Looking through crystals with the wurtzite structure for a given band gap

So here's the problem: of 11 crystals with the wurtzite structure, which one has a band gap of 0.912 eV, to within 0.100 eV? We'll compute the band gap one candidate at a time, with PBEsol in FLEUR. Just so it's clear, the relaxation of the structures was done earlier, with r2SCAN. What we already know for every candidate is the mean atomic mass, listed here.

```
candidate  mean atomic mass (u)
SiC                        20.0
InSb                      118.3
SiGe                       50.4
AlN                        20.5
MnO                        35.5
CdO                        64.2
InN                        64.4
AlSb                       74.4
WN                         98.9
SnC                        65.4
MgO                        20.2
```

Earlier results for crystals with the wurtzite structure show that those with a higher mean atomic mass mostly have a smaller band gap. That gives us a way to choose the next candidate.

The first candidate is AlN, which gives 4.162 eV. Too high. We go to a higher mean atomic mass and take WN, whose mean atomic mass is 98.9 u. That gives 0.000 eV. If we draw a straight line through the last two points, the target sits at a mean atomic mass near 81.7 u. The closest remaining candidate is AlSb, at 74.4 u, which gives 0.949 eV. Since the result is within the tolerance of the target value, this is the crystal we wanted.